# A crystal with a chosen formation energy among crystals of space group Pmm2 that contain carbon

Which of 12 crystals of space group Pmm2 that contain carbon has a formation energy of -0.2557 eV/atom, within 0.0600 eV/atom? Each candidate is calculated in turn. The calculations use PBEsol in GPAW.

For each candidate, the volume per atom is known from previous calculations. The table collects these values.

```
candidate   volume per atom (Å³)
Ti3NbSi2C2                 13.50
TaNbCN                     10.93
Ge5C7                      10.95
Si2GeC                     15.49
TaMoCN                     10.43
SiSnC2                     14.45
GeSn2C                     21.02
CrMoC2                      9.16
TiMoSnC                    17.26
WMoC2                      10.23
MgInP2C2                   16.54
Na2Zn2TeC                  20.80
```

Earlier results cover crystals of space group Pmm2 that contain carbon. In them, a higher formation energy usually accompanies a larger volume per atom. That trend guides which candidate comes next.

The first candidate is Na2Zn2TeC. Its formation energy comes out at 0.0946 eV/atom.

The result is above the target. So a crystal with a smaller volume per atom comes next: TiMoSnC, at 17.26 Å³. It yields 0.7446 eV/atom.

Against the rule of thumb, TiMoSnC moved the value away from the target. The volume per atom does not settle everything. The search carries on. As the value is above the target, WMoC2 is chosen next for its smaller volume per atom of 10.23 Å³. It yields -0.2358 eV/atom.

This crystal is the one sought. The search ends.